**The biaxial strain in the (10-10) plane at which Al3SbAs2 (P3m1) reaches a given volume per atom**

We seek the biaxial strain in the (10-10) plane at which Al3SbAs2 (P3m1) has a volume per atom of 25.69 Å³, to within 0.03 Å³, and determine it with PET-OMat-S calculations in UPET 0.3.1. For this question the available settings are 0, +0.5, +1 and +1.5 %, and the answer must be drawn from among them.

Starting at +1.5 %, we find 26.22 Å³.

The value so far is too high. Since stretching a crystal usually gives it more volume, the next setting lies on the side that corrects this, and it is +0.5 %. It gives 25.87 Å³.

Drawing a straight line through the last two results, we expect the target at about -0.01 %. The closest setting we can use is 0 %. It gives 25.69 Å³.

This is close enough to the target, and no further run is needed.

It is useful to see the whole sequence at once, and the table below gives each run in the order in which it was made.

| strain (%) | volume per atom (Å³) |
|---|---|
| 1.5 | 26.22 |
| 0.5 | 25.87 |
| 0 | 25.69 |